### Selection of crystals of space group Imma that contain selenium by density

The question addressed here is which of 11 crystals of space group Imma that contain selenium has a density of 5.6 g/cm³, within 0.1 g/cm³. The density is calculated for one candidate at a time with r2SCAN in VASP 6.6.1.

The following table lists the candidates together with their mean atomic mass, which is already known.

```
candidate   mean atomic mass (u)
Sn3PbSeS3                   92.3
TiSnSe4                     80.4
HfSnSe4                    102.2
Ca3SiSe                     45.5
MoSnSe4                     88.4
ZrSeS                       67.4
Mg3ZnTeSe3                  62.9
SnSeS                       76.6
TiMoSe4                     76.6
ZrSnSe4                     87.6
GeSn3Se4                    93.1
```

In crystals of space group Imma that contain selenium, a higher mean atomic mass has usually been associated with a higher density. This observation, limited to crystals of space group Imma that contain selenium, guides the order in which candidates are examined.

The first candidate is ZrSnSe4, and its density comes out at 5.4 g/cm³.

Because this value is below the target, the next calculation concerns Sn3PbSeS3, whose mean atomic mass is higher, at 92.3 u. It returns 5.9 g/cm³.

A linear estimate from the last two results puts the target near a mean atomic mass of 89.5 u. Of the candidates still available, MoSnSe4, at 88.4 u, is closest, and its calculation yields 5.7 g/cm³.

The value lies within the tolerance of the target, and the crystal sought has been identified after three runs.